# Strain along the line at right angles to a shortest lattice vector under uniaxial stress needed for a given minimum optical phonon frequency of TiSeS (single layer)

For TiSeS (single layer), the strain along the line at right angles to a shortest lattice vector under uniaxial stress is adjusted until the minimum optical phonon frequency comes to 107.4 cm⁻¹, within 0.7 cm⁻¹. The minimum optical phonon frequency is calculated with SevenNet-l3i5 in SevenNet 0.13.0. Runs are available only at 0, +1, +2 and +4 %.

Starting at 0 %, the calculation gives 112.2 cm⁻¹.

The starting setting was the most extreme one available. Its value exceeded the target. Settings on the far side do not exist, so the search moved the other way. With +1 %, the value is 109.2 cm⁻¹.

From a straight line through the last two runs, the target lies at about +1.6 %. At +2 %, the nearest setting, the result is 105.8 cm⁻¹.

No available setting reaches 107.4 cm⁻¹ within the tolerance. The bracketing neighbours are +1 % and +2 %. The closest result is 105.8 cm⁻¹, from +2 %. A straight line through both results crosses the target at roughly +1.5 %.